Among 13 crystals that contain selenium, one with a band gap of 3.41 eV, within 0.09 eV, was sought. Candidates were calculated one after another with PBEsol0 in VASP. All structures were taken from prior relaxations with r2SCAN.

The mean atomic mass of each candidate was already known and is listed below.

| candidate | structure | mean atomic mass (u) |
|---|---|---|
| MnSeO4 | Cmcm | 32.98 |
| InAgSe2 | I-42d | 95.16 |
| CdHgTeSe | R3m | 129.89 |
| MgAg2GeSe4 | I-42m | 78.57 |
| Mg5TeSe4 | I-4m2 | 56.50 |
| TlBiSe2 | R-3m | 142.83 |
| Mg4TeSe3 | Pm-3m | 57.72 |
| MgSe | rock salt | 51.64 |
| CdCu2SnSe4 | I-42m | 84.26 |
| SiGeSn2Se4S4 | C2 | 65.19 |
| TiGeSn2Se4S4 | C2 | 66.84 |
| SnPb2Te2Se | Imm2 | 144.55 |
| ZrGeSn2Se4S4 | C2 | 70.45 |

The search drew on earlier results for crystals that contain selenium, in which a higher mean atomic mass mostly coincided with a smaller band gap.

The first calculation, for SnPb2Te2Se, returned 1.10 eV.

Below target, so the search moved to a lower mean atomic mass: TiGeSn2Se4S4 (66.84 u) gave 2.68 eV.

Too low. A lower mean atomic mass was sought, and MnSeO4, at 32.98 u, gave 3.44 eV.

This crystal met the target, so the search stopped here.